At which strain along [100] under uniaxial stress does the volume per atom of CoNi2Pd (C2/m) come to 12.02 Å³, within 0.01 Å³? This is answered with PET-OMat-S in UPET 0.3.1. Values can be obtained at -1, 0, +1 and +2 %, but not in between.

The search starts at 0 %. This gives 12.05 Å³. So far the value is too high. It is known that stretching a crystal usually gives it more volume. The search therefore moves to -1 %, which gives 12.00 Å³. The settings -1 % and 0 % are neighbours. The target of 12.02 Å³ lies between their results. Neither result is within the tolerance. The closest is -1 %, with 12.00 Å³. A straight line between the two results reaches the target at about -0.6 %.